Screening crystals that contain titanium for a given longitudinal speed of sound

Using PET-OMAD-S in UPET, we calculate the longitudinal speed of sound of 13 crystals that contain titanium one by one until a value of 6.433 km/s, within 0.100 km/s, is found.

The mean atomic mass, known beforehand for all candidates, is given in the table below.

\begin{tabular}{lr}
\hline
candidate & mean atomic mass (u) \\
\hline
CdTiO3 (R-3) & 41.65 \\
ScTi3N4 (Pm-3m) & 30.57 \\
TiNb (CsCl type) & 70.39 \\
Ti3NbSi2Ge2 (Pmm2) & 54.74 \\
TiNbRu6 (P4/mmm) & 93.40 \\
Ti3Mo3Si4 (Amm2) & 54.38 \\
HfTi3Si2Ge2 (Pmm2) & 65.44 \\
TiMo3 (Cmmm) & 83.93 \\
ZrTiNbN3 (P3m1) & 45.67 \\
Ti4Sb2AsP (P2/m) & 67.61 \\
Zr3Ti3C2N4 (Pmm2) & 41.44 \\
Hf2TiC3 (I4/mmm) & 73.48 \\
TiAl2 (fluorite) & 33.94 \\
\hline
\end{tabular}

Among crystals that contain titanium, a higher mean atomic mass mostly goes with a lower longitudinal speed of sound, according to earlier results. The search uses this trend. For TiNb, the first candidate, the longitudinal speed of sound comes out as 4.129 km/s. Being below the target, the result calls for a lower mean atomic mass. The next candidate, Zr3Ti3C2N4 at 41.44 u, gives 8.408 km/s. Drawing a straight line through the last two points gives a mean atomic mass of about 54.80 u for the target. Ti3NbSi2Ge2, with 54.74 u, is the nearest of those left and gives 6.365 km/s. It is the crystal that was looked for, and the search ends here.